My aim is a crystal among 12 crystals of space group Amm2 that contain oxygen with a Young's modulus of 182 GPa, give or take 5 GPa. I run PET-OMAD-S calculations in UPET for one candidate after another.

Earlier calculations already provide the volume per atom of each candidate. I list these values here.

| candidate | volume per atom (Å³) |
|---|---|
| Ba2ZrTiO6 | 13.8 |
| NbWO5 | 13.5 |
| WMoO6 | 14.0 |
| WMoO5 | 13.1 |
| Ba2TiSnO6 | 13.5 |
| Na3LiCr2O8 | 13.2 |
| Sr2CaV2O7 | 11.8 |
| IrMoO5 | 12.9 |
| WGeO5 | 12.4 |
| TaVIn2O8 | 14.2 |
| Ba2HfTiO6 | 13.7 |
| MoSiO5 | 11.3 |

Earlier results for crystals of space group Amm2 that contain oxygen show that those with a larger volume per atom mostly have a lower Young's modulus, and I used this to guide my choice. First I calculated WMoO6, and the Young's modulus is 152 GPa. The value is too low. So the next pick is NbWO5, whose volume per atom is smaller, at 13.5 Å³. It gives 185 GPa. I therefore ended the search here, since this is the crystal I set out to find.